To find the biaxial strain in the (001) plane at which the mean nearest-neighbour distance of KVCuN2 (P-4m2) comes to 2.1276 Å (within 0.0008 Å), I did a series of PBEsol calculations with VASP. The setup allows runs at -1.5, -1, -0.5 and 0 %, but not at any other setting.

The run at 0 % came first, with 2.1334 Å. With the current value too high, and given that stretching a crystal usually moves its atoms apart, the sensible next step was -0.5 %. It produced 2.1294 Å.

Moving further in the same direction, to -1 %, gave 2.1254 Å. Neither of the adjacent settings -1 % and -0.5 % gets within the tolerance, although 2.1276 Å lies between what they give. The best of them is -0.5 %, with 2.1294 Å. By linear interpolation the target would be reached at about -0.72 %, which is not one of the available settings.